The goal is a mean nearest-neighbour distance of 2.048 Å for La2ScAlO6 (I4/m), with a tolerance of 0.001 Å. We vary the biaxial strain in the (001) plane and calculate each case with r2SCAN in VASP 6.6.1. Not every setting can be computed. The runs are limited to 0, +1, +2 and +3 %.

A first calculation at +2 % gives 2.043 Å. Here the result is too low. Since stretching a crystal usually moves its atoms apart, we can tell where to look rather than guess. The next run uses +3 %, and it yields 2.048 Å. This is within the tolerance of the target, so the search ends after two runs.